This entry determines the share of Te replaced by Se at which AgSbTe2 (P4/mmm) attains a volume per atom of 25.2 Å³, within a tolerance of 0.2 Å³. The calculations use SevenNet-l3i5 and were run in SevenNet 0.13.0. Only the settings 0, 25, 50, 75 and 100 % are accessible to calculation.

The first run, at 0 %, gives 28.8 Å³. The first run used a setting at one end of the available range, and its result was too high. Only settings on one side therefore remain, and the next run uses 25 %, which gives 27.6 Å³. According to a straight line through the last two points, the target lies at about 75 %. Of the available settings, 75 % is nearest. It yields 25.1 Å³. The result is thus close enough to the target, and the search is complete after three runs.